### A screen of crystals that contain fluorine for a target density

The question here is which of 11 crystals that contain fluorine has a density of 3.539 g/cm³ to within 0.100 g/cm³. We calculate the density candidate by candidate with HSE06+D3, using VASP 6.6.1.

The table below gives the mean atomic mass of each candidate, which is known beforehand.

| candidate | structure | mean atomic mass (u) |
|---|---|---|
| HgF | I4/mmm | 109.79 |
| PH2SeC8F3 | P-1 | 17.67 |
| SiF4 | C2/c | 20.82 |
| PTeH2C8F3 | P-1 | 20.91 |
| PbH22C16Br6N2F2 | P-1 | 19.73 |
| GeH3F | P2_1/c | 18.93 |
| H2C10SO2F4 | P-1 | 13.80 |
| PNF2 | Cmc2_1 | 20.74 |
| TiAs2O6F2 | P-3m1 | 30.15 |
| NbGaF8 | Cmmm | 31.46 |
| NbInF8 | Amm2 | 35.97 |

Earlier work on crystals that contain fluorine shows that their mean atomic mass and density mostly rise together: a higher mean atomic mass tends to mean a higher density. This informs our choice.

The search starts with PH2SeC8F3, which gives 2.225 g/cm³.

To bring the result up, we pick a crystal with a higher mean atomic mass, namely NbInF8 (35.97 u), and obtain 4.696 g/cm³.

Following a straight line through the previous two results, the target lies at a mean atomic mass of about 27.40 u. We therefore take TiAs2O6F2, whose mean atomic mass of 30.15 u is closest among the rest, and obtain 3.513 g/cm³.

This meets the target of 3.539 g/cm³ within the tolerance, so the search ends with this crystal.